The task is to find which of 15 crystals that contain indium has a Debye temperature of 477.7 K, within 20.0 K. The Debye temperature is calculated for one candidate at a time with r2SCAN in VASP. The candidates and their mean nearest-neighbour distance, known from earlier calculations, are as follows.

| candidate | mean nearest-neighbour distance (Å) |
|---|---|
| InPt3 (Cu3Au type) | 2.841 |
| InTlAg2S4 (I-4) | 2.511 |
| GaInN2 (Pmc2_1) | 2.003 |
| Sc4InN5 (Immm) | 2.243 |
| InSiCN (P3m1) | 1.895 |
| GaIn2AsP2 (I-4m2) | 2.492 |
| In2CuAsTe2 (I-4m2) | 2.619 |
| AlInSbAs (Pm) | 2.585 |
| ScInN2 (Pmn2_1) | 2.117 |
| InN (rock salt) | 2.331 |
| In2BiP (P-4m2) | 2.686 |
| GaInSb2 (R3m) | 2.706 |
| Ga3InN4 (Cm) | 1.971 |
| AlInP2 (P3m1) | 2.415 |
| LaIn (CsCl type) | 3.428 |

Among crystals that contain indium, a larger mean nearest-neighbour distance has in earlier results mostly gone with a lower Debye temperature, and the choice is made accordingly.

For the first candidate, AlInSbAs, the Debye temperature comes out as 269.0 K. The result is too low. The next candidate therefore has a smaller mean nearest-neighbour distance: ScInN2, at 2.117 Å, which gives 417.6 K. From the last two results, a linear estimate locates the target at a mean nearest-neighbour distance of about 1.928 Å. InSiCN, at 1.895 Å, is the closest candidate left and gives 617.2 K. A linear estimate from the last two results puts the target near a mean nearest-neighbour distance of 2.050 Å. The nearest remaining candidate is GaInN2 (2.003 Å), which yields 482.0 K. This lies within the tolerance, which identifies this crystal as the one sought.